My goal was a volume per atom of 13.379 Å³ for NiPd (WC type), within 0.020 Å³, by adjusting the biaxial strain in the (10-10) plane. I did the calculations in LAMMPS at the MEAM level. I can't choose the setting freely. The runs can be done at -1.5, -0.75, 0, +0.75 and +1.5 % and at no other values.

I began with −1.5 %, which gave 13.009 Å³.

The value so far was too low. Since stretching a crystal usually gives it more volume, I knew which side to go to, and the next run at 0 % gave 13.212 Å³.

Following a straight line through the last two results, I expected the target near +1.23 %. So I tried +1.5 %, the nearest setting, and got 13.431 Å³.

The target lies between the results at 0 % and +1.5 %, so I tried +0.75 %, which is between them. It gave 13.320 Å³.

I could not find a setting within the tolerance. The target, 13.379 Å³, lies between what I got for +0.75 % and for +1.5 %, which are next to each other in the list. +1.5 % is closer, with 13.431 Å³, and linear interpolation suggests the target would be reached near +1.15 %.